### Finding the pressure that sets the mean nearest-neighbour distance of FeF2 (rutile)

The target is a mean nearest-neighbour distance of 1.9753 Å for FeF2 (rutile), with a tolerance of 0.0030 Å. The pressure is varied, and each setting is calculated with r2SCAN in the unnamed code. Only the values 0, 5, 10 and 15 GPa can be sampled in the calculations.

We start at 15 GPa. The result is 1.9118 Å.

The last value was too low. It is known that pressure usually brings the atoms closer together. This points to 10 GPa as the next setting. The run gave 1.9311 Å.

From a straight line through the last two points, the target lies at about −1.5 GPa. The run at 0 GPa gives 1.9771 Å.

This meets the target of 1.9753 Å within the tolerance. The search ends.